Crystals that contain yttrium: finding a crystal by its effective electron mass

Task: pick out, from 13 crystals that contain yttrium, one with an effective electron mass of 2.1 mₑ (within 0.1 mₑ). The effective electron mass comes from mBJ runs in VASP 6.6.1, one crystal per run. The calculations used structures already relaxed with a different method, r2SCAN.

The table shows the minimum direct gap for every candidate, taken from earlier calculations.

| candidate | structure | minimum direct gap (eV) |
|---|---|---|
| YInCd2O5 | P6_3/mmc | 2.695 |
| Y2GaIn3N6 | Cm | 2.148 |
| Y2TaNbO8 | C2 | 4.718 |
| YSc2Al3N6 | Amm2 | 1.951 |
| Y2GaInS6 | P-6m2 | 1.453 |
| Y3Ta2Al3O14 | C2 | 4.636 |
| Y2ScGaN4 | R-3m | 2.251 |
| YScTaNbO8 | P2 | 4.637 |
| LaYIn2O6 | P3m1 | 3.073 |
| NaLiY2S4 | Cm | 2.657 |
| Y2AlN3 | Immm | 2.097 |
| La2YAlO6 | P-6m2 | 5.293 |
| YScGaN3 | P3m1 | 2.625 |

In crystals that contain yttrium, minimum direct gap and effective electron mass mostly move together. Those with a larger minimum direct gap tend to have a larger effective electron mass. We choose with this in mind.

We begin with Y2ScGaN4. It gives 0.4 mₑ.

This is below the target. Next comes Y3Ta2Al3O14, whose minimum direct gap is larger: 4.636 eV. It gives 2.1 mₑ.

This crystal meets the target of 2.1 mₑ. The search is complete.